# Adjusting biaxial strain in the (0001) plane to reach a target volume per atom for Li2NbBiO6 (R3)

The aim here is to find the biaxial strain in the (0001) plane for which Li2NbBiO6 (R3) has a volume per atom of 10.95 Å³, to within 0.01 Å³. Calculations were carried out with VASP 6.6.1 at the PBEsol level. Runs are available at -1.5, -1, -0.5 and 0 % and at no other settings.

A calculation at 0 % gives a value of 11.02 Å³. The current value is too high. As stretching a crystal usually gives it more volume, the appropriate next setting is -1 %, and this yields 10.88 Å³. The last two values, joined by a straight line, point to about -0.50 %. Since -0.5 % is the closest available setting, it was used next and gives 10.95 Å³. As this falls within the tolerance, the search stops, having taken three runs in total.